To find which of 17 crystals of three elements reaches a maximum zone-centre phonon frequency without LO shift of 601 cm⁻¹ (within 30 cm⁻¹), I ran PET-OMat-S in UPET on one candidate after another.

The table below lists the mean nearest-neighbour distance of every candidate, as known from earlier calculations.

| candidate | structure | mean nearest-neighbour distance (Å) |
|---|---|---|
| HfTa3Si4 | Pmm2 | 2.67 |
| Sc4In3N7 | C2/m | 2.26 |
| Si2GeSn | P-4m2 | 2.50 |
| Mn4Co3Pt | P4/mmm | 2.51 |
| Ta2CrC3 | P-3m1 | 2.17 |
| AuBiS2 | Amm2 | 2.70 |
| InB2N3 | P3m1 | 1.63 |
| TaAlCu2 | P4/mmm | 2.59 |
| Y3InC | Pm-3m | 2.66 |
| In2CS | R3m | 2.30 |
| VBC2 | P3m1 | 1.76 |
| B2TeS2 | I4_1md | 2.01 |
| FeCoNi2 | R-3m | 2.49 |
| Ta7NbC8 | C2/m | 2.23 |
| Si3Sn5C2 | Cm | 2.25 |
| Fe2CoNi | I-4m2 | 2.49 |
| Ru6SiGe | P4/mmm | 2.66 |

For crystals of three elements, earlier results show that those with a larger mean nearest-neighbour distance mostly have a lower maximum zone-centre phonon frequency without LO shift, so I used that to guide the choice.

I began with HfTa3Si4. Its maximum zone-centre phonon frequency without LO shift comes out at 387 cm⁻¹.

To bring the value up, FeCoNi2 is chosen for its smaller mean nearest-neighbour distance (2.49 Å). Result: 284 cm⁻¹.

That result for FeCoNi2 goes against the trend, so the mean nearest-neighbour distance alone doesn't decide it. I continued from this point. To bring the value up, Ta2CrC3 is chosen for its smaller mean nearest-neighbour distance (2.17 Å). Result: 626 cm⁻¹.

This is the one, and the search ends here.